Screening crystals of space group R3 for a given minimum direct gap

This section looks for a crystal among 8 crystals of space group R3 whose minimum direct gap is 1.7 eV, give or take 0.1 eV. Candidates are calculated one by one with PBEsol+U in VASP. We used crystal structures relaxed earlier with PBE. We already know the mean atomic mass of each candidate, collected in the table below.

```
candidate  mean atomic mass (u)
Sc2AlGaO6                 28.26
Lu2AlGaO6                 54.26
AlGaIn2O6                 42.23
AlFe2BiO6                 44.36
Cd2GeSnO6                 51.22
HfCd2SnO6                 61.80
Zn2GeSnO6                 41.81
Mg2HfSnO6                 44.18
```

Among crystals of space group R3, earlier results indicate that the mean atomic mass and the minimum direct gap tend to move in opposite directions. This is used to guide the choice.

1. Our first calculation, for Zn2GeSnO6, yields 2.0 eV.
2. That is too high, so we turn to a crystal with a higher mean atomic mass: Mg2HfSnO6, whose mean atomic mass is 44.18 u. It gives 3.7 eV.
3. The outcome for Mg2HfSnO6 runs against the rule of thumb, so the mean atomic mass cannot be all that matters. We proceed with the remaining candidates. With the result above the target, we try HfCd2SnO6, whose mean atomic mass of 61.80 u is higher. Its result is 1.7 eV.

That makes it the crystal the search was after, and it ends after three runs.